### S (P3_221): finding the right strain along [1-100] under uniaxial stress for a target uniaxial stress

We want the uniaxial stress of S (P3_221) at -0.13 GPa, within 0.03 GPa, and need the strain along [1-100] under uniaxial stress that gets us there. Method: PBE+D3(BJ), program: Quantum ESPRESSO. The available settings are limited to -3, -1.5, +1.5 and +3 %, and the answer must be sought among these.

At +1.5 % the first run comes out at 0.13 GPa. -1.5 % is the next setting to try, since the current value is too high and more stretching needs more tensile stress. It comes out at -0.13 GPa. That matches -0.13 GPa within the tolerance. Search finished.